At which share of P replaced by Sb does the volume per atom of Al2AsP (P3m1) reach 22.99 Å³, within 0.20 Å³? We answer this with PBEsol calculations in VASP 6.6.1. You can only run the calculation at the following settings: 0, 33.3, 66.7 and 100 %.

The calculation at 100 % comes out at 26.01 Å³. With 33.3 %, the next run gives 22.96 Å³. This is the only direction left, because the first run used the last setting at one end of the range and its value was too high. This lies within the tolerance of the target, so no further runs are needed. For exactly 22.99 Å³, interpolating between the runs gives a setting of about 34.0 %.